Search among 12 films that contain oxygen for an electron affinity of 6.20 eV, within 0.10 eV. Each candidate is calculated separately with PW91, using VASP 6.6.1. The structures used here are those relaxed with PBEsol.

Earlier calculations give the band gap for each candidate, as listed below.

| candidate | crystal structure | film | band gap (eV) |
|---|---|---|---|
| HfSiO4(110) | I4_1/amd | 9.3 Å | 4.527 |
| SiGeN2O(001) | P2_1 | 9.6 Å | 2.672 |
| Sc2O3(100) | C2/m | 5.6 Å | 3.830 |
| ScAlO3(11-20) | R3c | 10.1 Å | 3.918 |
| YNbO4(010) | P2/c | 10.8 Å | 3.131 |
| LiTaO3(11-20) | R3c | 10.3 Å | 3.477 |
| ZrHfO4(010) | P2_1/m | 7.1 Å | 3.517 |
| ZrO2(100) | Pca2_1 | 5.3 Å | 3.818 |
| SnO2(100) | rutile | 9.5 Å | 1.697 |
| GeSnO4(010) | P2_1/c | 4.6 Å | 2.072 |
| SiO2(0001) | P3_221 | 7.3 Å | 3.649 |
| YTaO4(010) | P2/c | 16.3 Å | 4.113 |

For films that contain oxygen, earlier results indicate that the electron affinity is mostly smaller where the band gap is larger. The choice of candidates follows this trend.

1. The first candidate is HfSiO4(110). Its electron affinity comes out at 3.43 eV.
2. The value is below the target. The next candidate, SiGeN2O(001), has a smaller band gap of 2.672 eV and yields 3.86 eV.
3. Too low, so a smaller band gap is chosen: SnO2(100), at 1.697 eV. Result: 6.45 eV.
4. Linear estimate: band gap about 1.791 eV. Nearest remaining candidate: GeSnO4(010), 2.072 eV. Result: 6.17 eV.

The result is within the tolerance, so this is the crystal that was looked for.